We seek, among 13 films with (001) faces, one whose electron affinity is 4.981 eV within 0.200 eV, calculating the electron affinity of one candidate at a time with PBEsol in VASP 6.6.1.

The band gap of each candidate is known from earlier calculations:

```
candidate       crystal structure                     film  band gap (eV)
MgGeO2(001)                  Pnma                   15.1 Å           1.52
Bi2O3(001)                   Pccn                    5.6 Å           1.56
MgZnO2(001)              I4_1/amd                    8.5 Å           1.35
LiAgF4(001)                P2_1/c                    8.1 Å           1.10
KNaH2(001)                      –  11 Å, Na at the surface           2.76
ZrHfO4(001)                     –    8 Å, O at the surface           3.37
AgAsO2(001)                    C2                   18.9 Å           2.24
Sn2PbTe3(001)                   –  10 Å, Sn at the surface           0.32
PtI2(001)                  P2_1/c                    6.7 Å           0.34
Cd2P3I(001)                  C2/c                    3.7 Å           1.23
Te3Se2O10(001)                  –   9 Å, Se at the surface           2.32
BaGeO3(001)            P2_12_12_1                   12.8 Å           3.49
NaIO4(001)                 I4_1/a                    8.8 Å           2.13
```

The choice is guided by earlier results for films with (001) faces, in which those with a larger band gap mostly have a smaller electron affinity. Run 1, LiAgF4(001): 7.723 eV. Too high, so a crystal with a larger band gap is next: KNaH2(001), with band gap 2.76 eV. It gives 1.608 eV. Linear estimate from the last two results: band gap about 1.84 eV. Closest remaining candidate: Bi2O3(001), at 1.56 eV. Result: 4.955 eV. This meets the target of 4.981 eV, so the search ends with this crystal.